Finding the biaxial strain in the (001) plane that gives TaNbSb2O10 (Pm) a chosen in-plane stress

The aim is to find the biaxial strain in the (001) plane that brings the in-plane stress of TaNbSb2O10 (Pm) to 8.7 GPa, to within 0.8 GPa. Each run is a calculation with PET-MAD-S 1.6 in UPET 0.3.1. Calculations are available only at -2.4, -1.2, +1.2 and +2.4 %.

A first run at +1.2 % yields 4.4 GPa. The value found up to this point is too low. More stretching needs more tensile stress, so the search moves to +2.4 %, where the result is 8.7 GPa. Since the value is now within the tolerance, no further runs are needed. The search took two runs in all.